## Candidates for a target c-axis Drude plasma energy among crystals of space group P3m1

Question: which of 12 crystals of space group P3m1 has a c-axis Drude plasma energy of 5.318 eV, within 0.100 eV? The c-axis Drude plasma energy is calculated with PBEsol in the unnamed plane-wave code, one candidate at a time. Table: Fermi velocity of the candidates, from earlier calculations.

```
candidate  mean Fermi velocity (×10⁵ m/s)
AlCuIr                                5.6
NbVCO                                 3.1
AlNiRh                                4.4
WMoSiB                                3.6
WSiC2                                 4.7
AlWAsC                                6.6
HfWN                                  6.5
ZrWN                                  6.3
AlMoN2                                2.4
WMoGe                                 3.0
ZrWC                                  2.1
TiTaCN                                4.3
```

Earlier results for crystals of space group P3m1 show that those with a higher Fermi velocity mostly have a higher c-axis Drude plasma energy. This guides the choice of candidates.

Starting with AlCuIr gives 4.989 eV.

The result is too low. ZrWN, with a higher Fermi velocity of 6.3 ×10⁵ m/s, follows and gives 5.334 eV.

This is within the tolerance of the target, so this crystal is the one sought.